**Adjustment of biaxial strain in the (0001) plane to reach a set band gap for HfSnO3 (R-3)**

This search determined the biaxial strain in the (0001) plane at which the band gap of HfSnO3 (R-3) equalled 3.10 eV within 0.03 eV, using HSE06 in VASP. The crystal structures had been relaxed beforehand with r2SCAN+rVV10. Only the settings -3, -1.5, 0, +1.5 and +3 % were open to calculation.

The run at 0 % came first and gave 3.02 eV. The value lay below the target. Since a single run gave no direction, a second was made at −1.5 %, giving 2.86 eV. The result had moved away from the target. A run on the opposite side, at +1.5 %, gave 3.16 eV. No setting met the tolerance. The target of 3.10 eV fell between the results for the neighbouring settings 0 % and +1.5 %, yet both missed it. +1.5 % came closest, at 3.16 eV. Linear interpolation between the two placed the target at about +0.9 %.